# Which of the crystals that contain caesium has the wanted bulk modulus

Which of 11 crystals that contain caesium has a bulk modulus of 14.77 GPa, within 1.00 GPa? The bulk modulus is calculated for one candidate at a time, with AM05 in SIESTA.

Earlier calculations give the formation energy of each candidate. The table lists them.

| candidate | formation energy (eV/atom) |
|---|---|
| CsMg4As2P (P4/mmm) | −0.6615 |
| CsLiMoO4 (F-43m) | −2.2851 |
| CsLiWO4 (F-43m) | −2.3487 |
| Cs4IBr3 (Im-3m) | −1.9977 |
| CsK2P (Heusler) | −0.2666 |
| CsLiCrO4 (F-43m) | −2.2152 |
| Cs4I3Br (Im-3m) | −1.9072 |
| CsK3Au4 (Im-3m) | −0.1222 |
| Cs3KAu4 (Im-3m) | −0.1854 |
| CsRbCd2Br6 (Fm-3m) | −1.3540 |
| CsPbIF2 (P4/mmm) | −1.9977 |

We can use a trend here. Earlier results for crystals that contain caesium show that the bulk modulus is mostly lower where the formation energy is higher. This points to the next candidate.

The search begins with CsRbCd2Br6. It gives 24.88 GPa. That is too high. So a crystal with a higher formation energy comes next: CsK2P, whose formation energy is −0.2666 eV/atom. It gives 17.26 GPa. Above target, so the search turns to a higher formation energy. CsK3Au4 has −0.1222 eV/atom and gives 14.90 GPa. That is close enough to 14.77 GPa. The search ends after three runs.